Films with (010) faces that contain selenium screened by ionisation energy

Task: among 13 films with (010) faces that contain selenium, find one whose ionisation energy is 4.542 eV, within 0.050 eV. The ionisation energy comes from PBEsol calculations in GPAW 26.7.0, done one at a time. Previous calculations provide the band gap for all candidates:

```
candidate        crystal structure                    film  band gap (eV)
Pb3Se2C3O7(010)                  –  8 Å, Se at the surface          1.717
CuAgSnSe3(010)                  Cm                   6.2 Å          0.156
HgPb3Te3Se(010)               Amm2                  18.2 Å          0.468
Cd4Te2SeS(010)                  Cm                  11.0 Å          1.165
Pb2TeSe(010)                Pmc2_1                  15.0 Å          0.223
Na2CdSnSe4(010)               C2/m                   8.0 Å          1.513
Ge4Te2SeS(010)                  Cm                   8.0 Å          0.586
Mg3Se2S(010)                Cmc2_1                   3.6 Å          3.245
InCuSeS(010)                    Cc                   4.0 Å          1.398
GeSe2(010)                    Fdd2                  15.7 Å          1.322
Cu2GeSe3(010)                   Cc                  11.7 Å          0.183
ZnCdSe2(010)                Pmc2_1                  14.4 Å          1.252
AlAgSeS(010)                    Cc                   8.2 Å          1.793
```

Among films with (010) faces that contain selenium, a larger band gap mostly goes with a higher ionisation energy, according to earlier results. The search uses this as a guide. The search starts with Pb2TeSe(010), which gives 3.723 eV. The result is below the target. A crystal with a larger band gap is next, ZnCdSe2(010) at 1.252 eV, and it gives 5.583 eV. By a linear estimate from the last two results, the target lies near a band gap of 0.676 eV. The closest candidate left is Ge4Te2SeS(010) (0.586 eV). It gives 4.711 eV. The last two results, on a straight line, point to a band gap of about 0.457 eV. Among those left, HgPb3Te3Se(010) is closest with 0.468 eV. Its result is 4.627 eV. No match was found. Judging by the results so far and the rule behind the search, the band gap of the wanted crystal should lie between 0.223 eV and 0.468 eV. No candidate left to try has a band gap in that interval. The closest was HgPb3Te3Se(010), at 4.627 eV.